This search targets a minimum direct gap of 1.217 eV, within 0.060 eV, among 9 crystals of space group P3m1 that contain selenium. Each candidate is calculated separately with rSCAN in GPAW 26.7.0.

The table lists the mean nearest-neighbour distance for every candidate, taken from previous calculations.

```json
[
  {"candidate": "ZnCdSe2", "mean nearest-neighbour distance (Å)": 2.50},
  {"candidate": "Zn3TeSeS", "mean nearest-neighbour distance (Å)": 2.42},
  {"candidate": "CdPbSe2", "mean nearest-neighbour distance (Å)": 2.72},
  {"candidate": "MgZn2Se3", "mean nearest-neighbour distance (Å)": 2.47},
  {"candidate": "Zn2SeS", "mean nearest-neighbour distance (Å)": 2.36},
  {"candidate": "Cd3Te2Se", "mean nearest-neighbour distance (Å)": 2.74},
  {"candidate": "Zn3Te2Se", "mean nearest-neighbour distance (Å)": 2.54},
  {"candidate": "MgZnSe2", "mean nearest-neighbour distance (Å)": 2.49},
  {"candidate": "Cd2TeSe", "mean nearest-neighbour distance (Å)": 2.70}
]
```

For crystals of space group P3m1 that contain selenium, a smaller minimum direct gap has mostly been found together with a larger mean nearest-neighbour distance, and the selection relies on this.

Starting with Zn2SeS, we obtain a minimum direct gap of 2.099 eV. The result exceeds the target. We turn to Zn3Te2Se, whose mean nearest-neighbour distance is larger at 2.54 Å, and obtain 1.096 eV. Drawing a straight line through the last two results suggests a mean nearest-neighbour distance near 2.52 Å. The nearest remaining candidate is ZnCdSe2 (2.50 Å), giving 1.203 eV. This is the crystal sought, and the search ends after three runs.